The search is among 10 films that contain silicon. The target is an electron affinity of 3.375 eV, within 0.040 eV. Calculations are made singly, with PBE in GPAW. Before these calculations, the structures had been relaxed with PBEsol. For each candidate, band gap has already been calculated. The results are given in the table.

| candidate | crystal structure | film | band gap (eV) |
|---|---|---|---|
| SiGeN2O(010) | Cc | 8.5 Å | 2.4 |
| Si3SO5(110) | – | 11 Å, S at the surface | 3.3 |
| Si2GeSnC2(010) | Cm | 6.9 Å | 0.3 |
| TiSiO4(100) | Cmmm | 15.6 Å | 1.0 |
| Si2CSO(010) | Cc | 9.3 Å | 2.0 |
| Si3SeO5(110) | – | 11 Å, Se at the surface | 2.7 |
| Si15As2N18(0001) | – | 7 Å, As at the surface | 1.2 |
| SiO2(010) | Cc | 4.4 Å | 5.9 |
| Si5Ge(100) | I-4m2 | 7.7 Å, H-capped | 1.3 |
| Zn5Si5C5S3O2(11-20) | – | 8 Å, O at the surface | 0.5 |

Earlier results are available for films that contain silicon. They show that those with a larger band gap mostly have a smaller electron affinity, and the candidates are chosen accordingly.

1. A first calculation is made for Zn5Si5C5S3O2(11-20). It gives 3.958 eV.
2. This is too high. So a crystal with a larger band gap is taken next: Si5Ge(100), with 1.3 eV. It gives 3.355 eV.

The target of 3.375 eV is met by this crystal. The search stops here.